Which thickness of a film with (110) faces gives InAs (zinc blende) an ionisation energy of 4.86 eV within 0.01 eV? Calculations with PBE+D3(BJ) in SIESTA answer this. All structures were taken from an earlier relaxation with PBE. The accessible settings are limited to 4.4, 8.8, 13.1 and 17.5 Å.

At 17.5 Å, the first calculation yields 4.77 eV. Since the first run, at the extreme setting, came out too low, the search can only move in one direction. 8.8 Å comes next and gives 4.86 eV. This meets the target within the tolerance, which ends the search.